## Searching crystals that contain aluminium for a wanted mean nearest-neighbour distance

Among 12 crystals that contain aluminium, we look for one whose mean nearest-neighbour distance comes to 2.771 Å, with a tolerance of 0.030 Å. We compute the mean nearest-neighbour distance candidate by candidate, using PBEsol in Quantum ESPRESSO 7.5.

Each candidate comes with a known mean atomic mass, listed in the table below.

| candidate | structure | mean atomic mass (u) |
|---|---|---|
| AlGaIn2As4 | P3m1 | 78.3 |
| Al3NiCuPt | P4mm | 66.4 |
| YAl2InO6 | P-3m1 | 35.4 |
| AlGa5N6 | P31m | 38.3 |
| TiAl3O6 | R3 | 22.5 |
| AlGa5SbAs5 | P3m1 | 72.7 |
| TaAl10W | P312 | 52.9 |
| Al3Sb2P | I-4m2 | 59.2 |
| Y3Al2InN6 | Cm | 43.3 |
| MgAl2O4 | spinel | 20.3 |
| TaAl | P4/mmm | 104.0 |
| NbAlRu6 | P4/mmm | 90.8 |

For crystals that contain aluminium, earlier results link a higher mean atomic mass to a larger mean nearest-neighbour distance in most cases, and this guides the choice.

We begin the search with AlGa5SbAs5. Its mean nearest-neighbour distance comes out as 2.472 Å. To raise the result, we look for a crystal with a higher mean atomic mass. NbAlRu6, at 90.8 u, gives 2.679 Å. We fit a straight line to the last two results and obtain a mean atomic mass of about 98.8 u for the target. The closest remaining candidate, TaAl with 104.0 u, gives 2.801 Å. The search stops here, after three runs, because this crystal meets the target closely enough.